A crystal with a maximum zone-centre phonon frequency without LO shift of 208.7 cm⁻¹ within 10.0 cm⁻¹ is sought among 12 crystals that contain copper. The calculations, performed one candidate at a time, employ PBE in SIESTA.

For each candidate, the volume per atom has been determined in earlier calculations. These values are collected below.

| candidate | structure | volume per atom (Å³) |
|---|---|---|
| CuAu3 | Cu3Au type | 16.7 |
| Li2CuS2 | P-4m2 | 17.4 |
| CuSn2 | fluorite | 23.1 |
| Mg3Cu2O5 | I4/mmm | 9.7 |
| MgCuNF | P3m1 | 14.1 |
| In3CoCu | P3m1 | 19.0 |
| Cu2SbBr | R-3m | 19.9 |
| Cu3Ag3Sn2 | Pm | 17.3 |
| Cu2AgPt | P4/mmm | 14.3 |
| In4CuAu | I422 | 21.9 |
| NiCuRu2 | R-3m | 12.8 |
| InCuPt | half-Heusler | 18.3 |

Within crystals that contain copper, a larger volume per atom has mostly been found together with a lower maximum zone-centre phonon frequency without LO shift in previous results, and this observation informs which candidate is examined next.

Calculation of the maximum zone-centre phonon frequency without LO shift of NiCuRu2, the first candidate, gives 245.1 cm⁻¹.

With the result too high, MgCuNF is selected for its larger volume per atom (14.1 Å³). Its calculated value is 658.1 cm⁻¹.

For MgCuNF, the value departed from the target against expectation, so the volume per atom alone does not determine the outcome. The search proceeds nonetheless. With the result too high, CuSn2 is selected for its larger volume per atom (23.1 Å³). Its calculated value is 132.2 cm⁻¹.

A linear estimate places the target at a volume per atom of about 21.8 Å³. Among the candidates still available, In4CuAu (21.9 Å³) lies nearest and returns 180.1 cm⁻¹.

The linear estimate based on the preceding two results gives a volume per atom of roughly 21.2 Å³. We therefore calculate Cu2SbBr (19.9 Å³), the closest remaining candidate, and obtain 169.5 cm⁻¹.

The result for Cu2SbBr moved away from the target, contrary to the rule of thumb, indicating that the volume per atom is not the only factor. The search continues. With the result too low, In3CoCu is selected for its smaller volume per atom (19.0 Å³). Its calculated value is 205.7 cm⁻¹.

Its result meets the target of 208.7 cm⁻¹, so this is the crystal that was looked for.